Selection of a crystal with a chosen minimum direct gap from crystals of space group I-4m2

Which of 14 crystals of space group I-4m2 has a minimum direct gap of 1.79 eV, within 0.20 eV? The minimum direct gap is calculated with mBJ in VASP, one candidate at a time. The geometries come from an earlier relaxation with PBEsol.

Known values of mean atomic mass for the candidates are listed below.

```
candidate    mean atomic mass (u)
TiSiSn2O8                    36.8
Si2SnC3                      35.2
HfSiGeSnO8                   43.8
Ga2InN3                      49.4
SiGeO4                       27.5
Cd2HgSe3                    110.4
Zn4CdTe5                    101.2
ZnCd2Se3                     87.9
AlGa2P3                      43.2
MgCd4Te3Se2                 101.5
ZrSi2SnO8                    32.8
ZrHfSiGeO8                   41.5
Ga3AsP2                      57.7
Hf2SiGeO8                    48.8
```

In earlier results for crystals of space group I-4m2, the mean atomic mass and the minimum direct gap mostly move in opposite directions: a higher mean atomic mass comes with a smaller minimum direct gap. The search uses this.

The first candidate is ZrHfSiGeO8. Its minimum direct gap comes out as 6.11 eV. A value above the target calls for a higher mean atomic mass. The choice is Cd2HgSe3, whose mean atomic mass is 110.4 u, and its result is 1.22 eV. A straight line through the last two results puts the target at a mean atomic mass of about 102.4 u. Of the remaining candidates, MgCd4Te3Se2 is nearest, with 101.5 u. It gives 1.92 eV. This is the crystal sought. The search ends after three runs.